### How to tune the density of AlInS3 (R32) through the share of S replaced by Se

Here we search for the share of S replaced by Se that gives AlInS3 (R32) a density of 5.289 g/cm³, to within 0.070 g/cm³. The calculations are done with PBEsol, using GPAW. Only the following settings are open to us for calculations: 0, 16.7, 50, 83.3 and 100 %. Any answer must come from one of these.

We begin at 100 %. This first run gives 5.510 g/cm³. With 50 %, the next run gives 4.850 g/cm³. We chose this setting because the first run, made at one end of the range, gave a value that was too high, which leaves only the settings on one side. The last two runs define a straight line, and that line reaches the target near 83 %. The closest setting on offer is 83.3 %. It gives 5.309 g/cm³. We have reached 5.289 g/cm³ within the tolerance, and the search ends here.